Among 11 crystals of space group P-42m, the task is to find a crystal whose Young's modulus is 69 GPa to within 4 GPa. The Young's modulus is calculated with PBEsol, in VASP 6.6.1, candidate by candidate.

Below is the mean nearest-neighbour distance of each candidate, taken from earlier calculations.

| candidate | mean nearest-neighbour distance (Å) |
|---|---|
| Al4SbAsP2 | 2.438 |
| Cu2HgI4 | 2.615 |
| LiNbAg2S4 | 2.380 |
| Zn4TeSeS2 | 2.396 |
| YAl2InN4 | 1.996 |
| Y2ScGaN4 | 2.086 |
| Ga4SbAsP2 | 2.425 |
| Al4Bi2SbAs | 2.591 |
| Al4AsPN2 | 2.070 |
| Cd4Te2SeS | 2.634 |
| AlGaIn2As4 | 2.512 |

In crystals of space group P-42m, as earlier results show, a lower Young's modulus mostly accompanies a larger mean nearest-neighbour distance. The search uses this as a guide.

1. The search starts with Zn4TeSeS2, which gives 76 GPa.
2. Above target. Next is Al4SbAsP2, whose mean nearest-neighbour distance is larger, at 2.438 Å. It returns 98 GPa.
3. Against the rule of thumb, Al4SbAsP2 lands further from the target. The mean nearest-neighbour distance alone does not decide the outcome, and the search goes on. As the value is above the target, Cu2HgI4 is chosen next for its larger mean nearest-neighbour distance of 2.615 Å. It yields 27 GPa.
4. By a linear estimate, the target corresponds to a mean nearest-neighbour distance of about 2.510 Å. Of the remaining candidates, AlGaIn2As4 is closest at 2.512 Å. Its result is 83 GPa.
5. A linear estimate from the last two results places the target near a mean nearest-neighbour distance of 2.538 Å. The closest remaining candidate is Al4Bi2SbAs, at 2.591 Å, which gives 70 GPa.

That matches the target of 69 GPa within the tolerance, so this is the crystal looked for, found after five runs.